The task is to find the share of Al replaced by Sc at which the density of Al3GaO6 (R3) reaches 4.35 g/cm³, within 0.01 g/cm³. SevenNet-0 calculations in SevenNet 0.13.0 provide the answer. The setup permits calculations at 0, 33.3, 66.7 and 100 % and at no other settings.

At 0 %, the first run yields 4.52 g/cm³. The search opens at the extreme end of the range, and the result there is too high. That leaves settings on one side only. We run 66.7 % next and obtain 4.45 g/cm³. That moves toward the target but falls short, so we continue to 100 % and get 4.35 g/cm³. That result meets the tolerance, and the search ends after three runs.